Which biaxial strain in the (001) plane gives Ni2Cu3 (C2/m) a strain normal to the plane of −1.0 %, within 0.2 %? This is found by calculation, with PBE in VASP 6.6.1. The available settings are -2, -1, +1 and +2 %, and no others.

At −1 %, the first calculation gives 1.1 %. So far the result is too high. It is known that a crystal that is stretched in a plane usually gets thinner across it. The search therefore moves to +2 %, which gives −2.1 %. A straight line through the two latest points meets the target at roughly +1.0 %. Next is +1 %, the nearest available, giving −1.1 %. This is close enough, and the search ends.

The runs so far, listed in the order in which they were carried out.

\begin{tabular}{lr}
\hline
strain (\%) & normal strain (\%) \\
\hline
-1 & 1.1 \\
2 & -2.1 \\
1 & -1.1 \\
\hline
\end{tabular}